Which of 10 crystals with the wurtzite structure has a band gap of 1.5 eV, within 0.1 eV? Candidates are calculated one after another with mBJ, run in VASP. A separate r2SCAN relaxation preceded these calculations.

Each candidate's mean atomic mass is known from the start. The values are as follows.

<table>
<tr><th>candidate</th><th>mean atomic mass (u)</th></tr>
<tr><td>ZnS</td><td>48.72</td></tr>
<tr><td>GaAs</td><td>72.32</td></tr>
<tr><td>SiGe</td><td>50.36</td></tr>
<tr><td>ZnO</td><td>40.69</td></tr>
<tr><td>CdS</td><td>72.23</td></tr>
<tr><td>InSb</td><td>118.29</td></tr>
<tr><td>InN</td><td>64.41</td></tr>
<tr><td>HgS</td><td>116.33</td></tr>
<tr><td>CdTe</td><td>120.00</td></tr>
<tr><td>SiSn</td><td>73.40</td></tr>
</table>

Earlier results for crystals with the wurtzite structure show that those with a higher mean atomic mass mostly have a smaller band gap. This was used to guide the choice.

1. For ZnO, taken first, the band gap is 2.6 eV.
2. The result is too high, so a crystal with a higher mean atomic mass is taken next: GaAs, with 72.32 u. It gives 1.5 eV.

The target of 1.5 eV is met by this crystal. The search is complete after two runs.